# Selection of a crystal with a prescribed maximum zone-centre phonon frequency without LO shift from crystals that contain lead

Out of 12 crystals that contain lead, the search looks for one with a maximum zone-centre phonon frequency without LO shift of 342.6 cm⁻¹ ± 20.0 cm⁻¹. Each candidate is calculated in turn with SevenNet-l3i5 in SevenNet 0.13.0.

Earlier calculations give the following values of volume per atom for the candidates.

```
candidate,structure,volume per atom (Å³)
Au2PbSbP,Amm2,26.493
BePbS2,R-3m,18.573
Sr2HfPbO6,P4/mmm,14.925
MnCdFePb,P4mm,18.281
Ti2SnPb3O9,P-3m1,13.174
SiSn2Pb,R3m,34.253
Cu5AgPb2,Amm2,16.857
Sn5Pb3,C222,30.376
Al2SnPbO6,R32,10.973
ZrHf2Pb3O9,Pmm2,14.745
BaZr2PbO6,P4/mmm,15.180
Lu2Zn4CoPb4,Pmm2,21.978
```

The search draws on a tendency seen in earlier results for crystals that contain lead, where those with a larger volume per atom mostly have a lower maximum zone-centre phonon frequency without LO shift. Calculated first, SiSn2Pb has a maximum zone-centre phonon frequency without LO shift of 296.2 cm⁻¹. Too low, so the search moves to a smaller volume per atom. Sn5Pb3, with 30.376 Å³, gives 104.6 cm⁻¹. For Sn5Pb3, the value departed from the target against expectation, which indicates that the volume per atom is not the only relevant factor. Since the result is below target, Au2PbSbP is chosen for its smaller volume per atom of 26.493 Å³. It gives 356.8 cm⁻¹. The result is close enough to 342.6 cm⁻¹, so this is the crystal that was looked for. The search took three runs.